Crystals of space group Pmm2 screened for a given density

This search went through 10 crystals of space group Pmm2 to find one with a density of 4.0 g/cm³, within 0.1 g/cm³, with the density obtained for each candidate in turn from PBE calculations in the unnamed code.

The following table lists the mean atomic mass, already known for each candidate.

| candidate | mean atomic mass (u) |
|---|---|
| Zn3BeSe4 | 65.13 |
| AlInSbN2 | 58.32 |
| Si3C4 | 18.90 |
| Al5GaAs6 | 54.51 |
| TiAl3 | 32.20 |
| ZnBe2Te4S | 78.23 |
| Mg3Hf | 62.85 |
| In5Sb3As2 | 108.92 |
| GaAl3As4 | 56.29 |
| AlGa5As6 | 68.76 |

For crystals of space group Pmm2, earlier results had shown that the mean atomic mass and the density mostly rose together, with a higher mean atomic mass giving a higher density. We relied on this when choosing.

The calculation for the first candidate, Zn3BeSe4, gave 4.9 g/cm³. The result was above the target, and we moved to a lower mean atomic mass with Al5GaAs6 (54.51 u), which gave 3.8 g/cm³. A linear estimate from the last two results placed the target near a mean atomic mass of 56.44 u. The closest remaining candidate was GaAl3As4 (56.29 u), which gave 4.0 g/cm³. With this result close enough to 4.0 g/cm³, the search among the crystals was complete.